I ask which of 8 crystals that contain tellurium has a volume per atom of 21.1 Å³, within 0.6 Å³, and calculate the volume per atom one candidate at a time with PBE in VASP. I use the known mean atomic mass of the candidates, given below, to guide the search.

```
candidate           mean atomic mass (u)
ZnPtP2Te3 (P4/mmm)                 100.7
GaBiTe2Se (P4/mmm)                 122.6
Bi2Te3 (I4/mmm)                    160.2
MgBeTe3 (P4/mmm)                    83.2
TeS2F2 (I4/mmm)                     45.9
CdTe4 (P4/mmm)                     124.6
Be4TeSe3 (Pmn2_1)                   50.1
Zn3CdTe4 (P-43m)                   102.4
```

In earlier results for crystals that contain tellurium, candidates with a higher mean atomic mass mostly showed a larger volume per atom. I choose the next candidate accordingly.

I begin with GaBiTe2Se and find a volume per atom of 33.9 Å³. Too high. A crystal with a lower mean atomic mass comes next, namely TeS2F2 at 45.9 u, which gives 16.6 Å³. The result falls short of the target. I therefore choose MgBeTe3, whose mean atomic mass is higher at 83.2 u, and obtain 24.0 Å³. Since the value is too high, the next candidate should have a lower mean atomic mass. I take Be4TeSe3 (50.1 u), which yields 18.7 Å³. I stopped the search once no untried candidate remained with mean atomic mass between 50.1 u and 83.2 u, the range implied by my results and by the search rule. In total I made four runs. The closest I came was Be4TeSe3's 18.7 Å³.